# Share of Ti replaced by Hf and the density of Ti3Co3SiGe2 (P-6)

This section asks one question. What share of Ti replaced by Hf gives Ti3Co3SiGe2 (P-6) a density of 9.6 g/cm³, within 0.2 g/cm³? Runs with MACE-MPA-0 in MACE settle it. The available settings are 0, 33.3, 66.7 and 100 %. No others can be used.

The first run, at 0 %, gives 6.7 g/cm³. The search started from an extreme setting. That run gave a value that was too low. All remaining settings therefore lie on one side. The next choice was 66.7 %, which gave 9.6 g/cm³. This meets the target of 9.6 g/cm³ within the tolerance. The search ends after two runs.